The question here is which of 14 crystals that contain sulfur has a minimum direct gap of 1.09 eV, within 0.09 eV. The minimum direct gap was calculated with r2SCAN in Quantum ESPRESSO, for one candidate at a time. The crystal structures used here had been relaxed beforehand with PBE.

Before the search, the mean atomic mass of each candidate was already available. It is listed below.

```
candidate    structure  mean atomic mass (u)
Zn2CdS3           P3m1                 56.56
BaSrZr2S6        P-6m2                 59.98
CdS        zinc blende                 72.23
MgCd2S3         P6_3mc                 57.55
ZnS        zinc blende                 48.72
ZrHfS4            Pmmn                 66.33
ZnS               P3m1                 48.72
ScCuS2            P3m1                 43.16
NaS           P6_3/mmc                 27.52
HfTiS4            Cmmm                 59.10
HfS2          I4_1/amd                 80.87
CaZnCdS3          P3m1                 52.34
Zn4HgS5          I-4m2                 62.24
MnS          NiAs type                 43.50
```

Among crystals that contain sulfur, a higher mean atomic mass mostly goes with a smaller minimum direct gap, according to earlier results. This guides which candidate to try next.

The search begins with CaZnCdS3. Its minimum direct gap is 1.92 eV. Too high a value calls for a higher mean atomic mass. The next candidate is ZrHfS4, at 66.33 u, and it gives 1.11 eV. This crystal satisfies the target of 1.09 eV, which ends the search.